## Search over strain along [110] under uniaxial stress for a target volume per atom of SrB6 (Pm-3m)

Calculations with GPAW 26.7.0 at the PBEsol level are used to find the strain along [110] under uniaxial stress at which SrB6 (Pm-3m) has a volume per atom of 10.255 Å³ ± 0.006 Å³. The permitted settings are -2.4, -1.6, -0.8 and 0 %. No other values can be requested.

Run 1: 0 %, result 10.371 Å³. The current value is too high. Since stretching a crystal usually gives it more volume, the next setting is −1.6 %, which gives 10.293 Å³. A linear estimate based on the last two runs gives −2.38 %. The closest available setting is −2.4 %. It yields 10.255 Å³. The result matches 10.255 Å³ within the tolerance. The search ends after three runs.